For Al5Cu6 (C2/c), the biaxial strain in the (001) plane is varied until the density comes to 5.394 g/cm³ within 0.005 g/cm³. Runs use VASP with PBEsol. Each run must use one of the following settings: 0, +1, +2 and +3 %.

The first run, at 0 %, gives 5.473 g/cm³. The current value is too high. Since stretching a crystal usually lowers its density, the next run uses +1 %, which gives 5.425 g/cm³. From a straight line through the last two results, the target lies near +1.6 %. At +2 %, the closest available setting, the result is 5.394 g/cm³. The result lies within the tolerance of the target, and the search stops after three runs.